## Looking through crystals of space group R3 that contain oxygen for a given volume per atom

We search 10 crystals of space group R3 that contain oxygen for a volume per atom of 13.30 Å³, within 0.20 Å³, calculating one candidate at a time with SevenNet-l3i5 in SevenNet 0.13.0. We already know the mean atomic mass of every candidate, so we list it here:

| candidate | mean atomic mass (u) |
|---|---|
| LiAgBi2O6 | 62.88 |
| TiAlGa2O6 | 31.03 |
| MgTi2CdO6 | 32.84 |
| HfTiMn2O6 | 43.22 |
| ScAl3O6 | 22.19 |
| AlBiO3 | 56.79 |
| Na2Ta2S3O3 | 55.21 |
| Sc3Al4GaO12 | 25.23 |
| KTa2HO6 | 49.80 |
| GeSb2O6 | 45.79 |

If we look at earlier results for crystals of space group R3 that contain oxygen, a higher mean atomic mass mostly comes with a larger volume per atom. We choose the next candidate with that in mind.

We begin with ScAl3O6 and get 9.46 Å³.

The result is below the target, so we go for a higher mean atomic mass. With GeSb2O6, at 45.79 u, we get 13.90 Å³.

The linear estimate from our last two results points to a mean atomic mass of about 42.60 u. We take HfTiMn2O6, nearest at 43.22 u, and get 11.84 Å³.

The target is 13.30 Å³, and the results plus the guiding rule place the wanted mean atomic mass somewhere between 43.22 u and 45.79 u. When we check the candidates we have not run yet, none of them has a mean atomic mass in that band. The search therefore ends here, with GeSb2O6 closest at 13.90 Å³.